We want the biaxial strain in the (11-20) plane at which GaN (wurtzite) has a band gap of 1.4 eV, to within 0.1 eV, and we find it with PBEsol calculations in Quantum ESPRESSO. Only -1.5, 0, +1.5 and +3 % are available as settings for the runs.

A first calculation at 0 % yields 1.9 eV.

It is too high so far, but one run alone cannot tell us which way to move. A second run at -1.5 % gives 2.0 eV.

Since the value drifted further from the target, we switch to the other side, at +3 %, and get 1.4 eV.

That is within the tolerance, so the search ends here after three runs.